# Searching among crystals of two elements for a chosen transverse speed of sound

Here we search 13 crystals of two elements for a transverse speed of sound of 3.146 km/s, allowing 0.080 km/s. The calculations use PET-OMAD-S in UPET and treat one candidate at a time. For every candidate the mean atomic mass is known in advance, as listed below.

```
candidate           mean atomic mass (u)
TaW3 (Cmmm)                          183
LiBi (P4/mmm)                        108
ZrBe (C2/m)                           50
ScRh3 (Cu3Au type)                    88
ZrAl (P4/mmm)                         59
In2S3 (R-3c)                          65
RuAs2 (Pnnm)                          84
MoP (WC type)                         63
RbH (rock salt)                       43
SiGe9 (R3m)                           68
CoSb (NiAs type)                      90
NiSi2 (fluorite)                      38
Si7Ge (Pm)                            34
```

Among crystals of two elements, a higher mean atomic mass has mostly gone together with a lower transverse speed of sound in earlier results. This helps us decide which candidate to try next.

We start the search with RbH and obtain 1.815 km/s.

That lies below the target, so we look for a lower mean atomic mass. The choice is Si7Ge, whose mean atomic mass is 34 u, and the result is 4.179 km/s.

From a linear estimate based on the last two runs, the target should lie at a mean atomic mass near 38 u. The closest candidate left is NiSi2, with 38 u. Its result is 3.188 km/s.

With 3.188 km/s, NiSi2 meets the target of 3.146 km/s. In total, three runs were needed.